# Finding the share of O replaced by S at which Li2CO3 (C2/c) reaches a given volume per atom

We seek the share of O replaced by S at which Li2CO3 (C2/c) has a volume per atom of 18.834 Å³. A deviation of 0.400 Å³ is accepted. The volume per atom is calculated with PBEsol, using VASP 6.6.1. Runs are possible at 0, 16.7, 66.7, 83.3 and 100 %, and at no other setting.

The search starts at 0 %, which gives 9.701 Å³.

The value from the first run is too low. That run used the outermost setting, so nothing lies further in that direction. We therefore turn to 16.7 %, and obtain 10.912 Å³.

Progress was made, but not enough. Moving further, to 83.3 %, we obtain 17.953 Å³.

The direction was correct, yet the target was not reached. We continue to 100 %. The result is 19.074 Å³.

The target of 18.834 Å³ is thus met. The search required four runs.

An interpolation between the runs places the exact value of 18.834 Å³ at about 96.4 %.